This search covers 10 films that contain sulfur. The target electron affinity is 3.61 eV, with a tolerance of 0.10 eV. One candidate at a time is calculated with PBEsol+D3, using SIESTA 5.4.2. The structures used here were not relaxed with the same method. Their relaxation had been done with PBEsol.

The table below gives the band gap for each candidate. These values come from earlier calculations.

| candidate | crystal structure | film | band gap (eV) |
|---|---|---|---|
| Mg3ZnS4(11-20) | R-3m | 5.5 Å | 0.287 |
| InAgS2(110) | I-42d | 8.2 Å | 1.372 |
| La2SO2(11-20) | P-3m1 | 6.0 Å | 2.334 |
| CuBiS2(100) | Pnma | 15.4 Å | 0.267 |
| MgZn4S5(100) | I-4 | 12.8 Å | 1.706 |
| ZnCd2SeS2(100) | I-4m2 | 8.1 Å | 1.742 |
| K2SBr2O5(11-20) | – | 12 Å, S at the surface | 3.045 |
| MgZnCd2S4(010) | Cm | 6.0 Å | 2.664 |
| CsLuS2(11-20) | P6_3/mmc | 9.9 Å | 1.962 |
| LiAlS2(11-20) | P3m1 | 9.4 Å | 2.187 |

Earlier results for films that contain sulfur show a pattern. Those with a larger band gap mostly have a smaller electron affinity. This guides our choice among them.

We start with K2SBr2O5(11-20). The calculation gives 3.12 eV. Since the result is too low, the next candidate has a smaller band gap. It is MgZnCd2S4(010), whose band gap is 2.664 eV. The calculation gives 3.54 eV. The value meets the target of 3.61 eV. The search ends with this crystal.